**Transverse speed of sound across crystals of three elements: a targeted search**

Among 11 crystals of three elements, one is sought whose transverse speed of sound lies within 0.100 km/s of 2.815 km/s. Each candidate is calculated in turn with MACE-MPA-0 in MACE.

Already available for all candidates is the mean atomic mass, tabulated below.

| candidate | mean atomic mass (u) |
|---|---|
| HfWN2 (P-6m2) | 97.6 |
| CaZn6O7 (Imm2) | 38.9 |
| Ta5CoMo4 (P4/mmm) | 134.7 |
| Al3NiCu2 (P-3m1) | 44.5 |
| ZrNbC2 (P4/nmm) | 52.0 |
| In2CN (R-3m) | 63.9 |
| TaBO4 (I4_1/amd) | 42.6 |
| LuZrHf2 (P-6m2) | 155.8 |
| Sc3SN2 (Immm) | 32.5 |
| Nb3CrN4 (C2/m) | 48.3 |
| HfNbC2 (Imma) | 73.9 |

For crystals of three elements, previous results show that the transverse speed of sound is mostly lower where the mean atomic mass is higher. The next candidate is chosen with this in mind.

First to be calculated is TaBO4, with 4.436 km/s. Above target. Next: HfWN2, higher mean atomic mass (97.6 u). Result: 2.512 km/s. Since the value lies below the target, HfNbC2 is chosen for its lower mean atomic mass of 73.9 u. Its result is 4.361 km/s. No crystal was found to meet the target of 2.815 km/s. According to the rule governing the search and the values obtained so far, the required mean atomic mass lies between 73.9 u and 97.6 u, and none of the untried candidates lies within that span. Closest recorded value: 2.512 km/s, for HfWN2.